Target: a band gap of 0.180 eV within 0.009 eV for BaTiTe2H2 (Pmm2). Variable: biaxial strain in the (100) plane. Calculations: SCAN, VASP. Structures: relaxed with PBE before these calculations. Runs can be made only at 0, +0.75, +1.5 and +2.25 %.

At 0 %, the first run gives 0.366 eV. Since the first run already sat at an end of the range and came out too high, every remaining candidate lies on one side of it. Next: +0.75 %. Result: 0.308 eV. Estimate (straight line, last two runs): +2.41 %. Available setting closest to it: +2.25 %, with 0.183 eV. The target is 0.180 eV, and this result is within the tolerance. Total: three runs.